### Screening of titanium-doped crystals for a target maximum gap near the Fermi level

r2SCAN+rVV10 calculations in the unnamed plane-wave code are used to identify, among 12 titanium-doped crystals, a crystal whose maximum gap near the Fermi level equals 0.803 eV within 0.100 eV. One candidate is calculated at a time. The change in volume per atom of each candidate, as known from earlier calculations, is listed in the following table.

```
candidate   crystal structure                      defect  change in volume (%)
CaAl2O4                P2_1/m  Ti-doped, cell of 56 atoms                 1.258
Ca2VO3                   C2/m  Ti-doped, cell of 48 atoms                 0.179
MoTe2                P6_3/mmc  Ti-doped, cell of 24 atoms                 0.595
Mg2AlAgTe4              I-42m  Ti-doped, cell of 40 atoms                 0.495
CdGeP2                  I-42d  Ti-doped, cell of 32 atoms                −0.433
MgMnCr4Se8              F-43m  Ti-doped, cell of 28 atoms                 0.797
GaP                  wurtzite  Ti-doped, cell of 36 atoms                 0.810
LaAlO3                   R-3c  Ti-doped, cell of 40 atoms                 1.959
InSe                 P6_3/mmc  Ti-doped, cell of 32 atoms                −3.901
Al2In3N5                  R3m  Ti-doped, cell of 40 atoms                −0.850
BaHfN2                 P4/nmm  Ti-doped, cell of 32 atoms                −1.378
ZnGaNO                 Pca2_1  Ti-doped, cell of 32 atoms                 1.456
```

In previous results for titanium-doped crystals, the change in volume per atom and the maximum gap near the Fermi level tend to rise together, so a larger change in volume per atom is taken to indicate a larger maximum gap near the Fermi level when candidates are selected.

Ti-doped MoTe2 is calculated first and gives 0.574 eV. A larger change in volume per atom is sought next because the value is too low, and Ti-doped MgMnCr4Se8, with a change in volume per atom of 0.797 %, gives 0.315 eV. Contrary to expectation, the result for Ti-doped MgMnCr4Se8 departs further from the target. The change in volume per atom thus provides only a partial guide, and the search goes on. A larger change in volume per atom is sought next because the value is too low, and Ti-doped ZnGaNO, with a change in volume per atom of 1.456 %, gives 1.986 eV. The target is estimated at a change in volume per atom of about 0.989 % by a straight line through the last two points, and Ti-doped GaP, with 0.810 %, is the closest remaining choice. It gives 0.800 eV. With this value, the target of 0.803 eV is reached, and this crystal was taken as the answer after four runs.